This search looks for the share of Te replaced by Se that brings the bulk modulus of AgTe3 (Im-3m) to 76.4 GPa. A deviation of up to 1.0 GPa is accepted. All runs use revPBE+D3(BJ) in CP2K 2026.2. Calculations could be carried out at 0, 33.3, 66.7 and 100 % and at no other settings.

Run one is at 0 %, with a result of 62.6 GPa. Since the first setting lies at one end of the range, a result that is too low leaves only one side open. The search moves to 33.3 %. This run gives 69.1 GPa. A linear estimate from the last two points puts the target near 71 %. We run at 66.7 %, the closest setting available. The result is 76.1 GPa. The result falls within the tolerance. In total, the search took three runs.

Each run mentioned so far appears in the table below. Rows follow the order in which the runs were made.

```
share replaced (%)  bulk modulus (GPa)
0                                 62.6
33.3                              69.1
66.7                              76.1
```